At which biaxial strain in the (0001) plane does the volume per atom of WS2 (P6_3/mmc) reach 16.9 Å³, within 0.1 Å³? This section answers the question with LDA calculations in Quantum ESPRESSO. The runs can only be made at the following settings: -2, -1, 0, +1 and +2 %.

The search begins with a run at +1 %, which gives 17.4 Å³. To correct a value that is too high, we use the fact that stretching a crystal usually gives it more volume. This leads to 0 %, and the run gives 17.2 Å³. That step was in the right direction, but short of the target. A run further on, at -1 %, gives 16.9 Å³. With this result close enough to 16.9 Å³, the search ends after three runs.